## Finding the strain along [010] under uniaxial stress that gives AlIn5As6 (Cm) a wanted transverse strain

Question: what strain along [010] under uniaxial stress gives AlIn5As6 (Cm) a transverse strain of 0.623 %, within 0.060 %? Runs at several settings with PBEsol in GPAW 26.7.0 answer it. Possible runs are restricted to the settings -2, -1, +1 and +2 %.

Run 1 is at +1 %. It gives -0.296 %. Current value: too low. Because a crystal that is stretched in one direction usually shrinks across it, the search moves toward -1 %. Result: 0.303 %. From the last two results, a straight line meets the target at roughly -2.1 %. The run at -2 %, the closest available, gives 0.586 %. The run at -2 % gives 0.586 %, close enough to 0.623 %. The search is finished after three runs.